# Finding the share of Si replaced by Ge that gives ZnSiN2 (R-3m) a desired density

To find out which share of Si replaced by Ge gives ZnSiN2 (R-3m) a density of 6.96 g/cm³, within 0.07 g/cm³, we carry out a series of LDA calculations in CP2K. Calculations are available only at the following settings: 0, 33.3, 66.7 and 100 %.

A first calculation at 0 % yields 6.03 g/cm³. The opening run was placed at the edge of the range of settings. Its result fell short of the target, which leaves only the settings on one side to explore. Moving to 33.3 % gives 6.54 g/cm³.

The last two runs, joined by a straight line, suggest about 61 %. We therefore try 66.7 %, the nearest available setting, which gives 7.01 g/cm³. That is close enough to the target of 6.96 g/cm³, and the search stops.